Which strain along [110] under uniaxial stress brings AlRu (CsCl type) to the wanted Fermi velocity

The question was at which strain along [110] under uniaxial stress the Fermi velocity of AlRu (CsCl type) reaches 5.793 ×10⁵ m/s, within 0.005 ×10⁵ m/s. I answered it with r2SCAN calculations in the unnamed code. Only -1.6, -0.8, 0, +0.8 and +1.6 % are available as settings for these runs.

At -0.8 %, the first result was 5.879 ×10⁵ m/s. Since the value was too high and a single run gives no direction, I tried -1.6 % next and got 5.897 ×10⁵ m/s. The step moved away from the target, so the next run was at +0.8 %, on the other side, giving 5.825 ×10⁵ m/s. Going by a straight line through the last two points, about +1.87 % should hit the target. The nearest setting, +1.6 %, gave 5.793 ×10⁵ m/s. With that, the target of 5.793 ×10⁵ m/s is met within the tolerance, and the search is done.